Selecting one of the crystals of space group R3m by its bulk modulus

One at a time, candidates from 12 crystals of space group R3m are calculated with MACE-MPA-0 in MACE 0.3.16, until one shows a bulk modulus of 54.9 GPa within 6.0 GPa.

The candidates and their volume per atom, as found in earlier calculations, are as follows.

| candidate | volume per atom (Å³) |
|---|---|
| Si5Sn3 | 25.7 |
| GeBiSbTe4 | 31.3 |
| Lu4CoNiPt2Sb4 | 21.7 |
| AlCu2Ag2 | 15.2 |
| Nb2Si3C5 | 11.9 |
| Cd4HgSe2S3 | 28.0 |
| Ge2SnC | 19.5 |
| Mg2Pb3SeS4 | 24.0 |
| Si2Ge5Sn3 | 25.9 |
| AlInBiP | 29.5 |
| HfTaSiC | 14.7 |
| ScAlO3 | 10.6 |

For crystals of space group R3m, earlier results suggest that the bulk modulus is mostly lower where the volume per atom is larger. The choice of candidates follows this trend.

The first candidate is GeBiSbTe4, with a bulk modulus of 38.9 GPa.

The value falls short of the target. Next is AlInBiP, which has a smaller volume per atom (29.5 Å³), and it gives 52.9 GPa.

This crystal is the one that was looked for, so the search ends after two runs.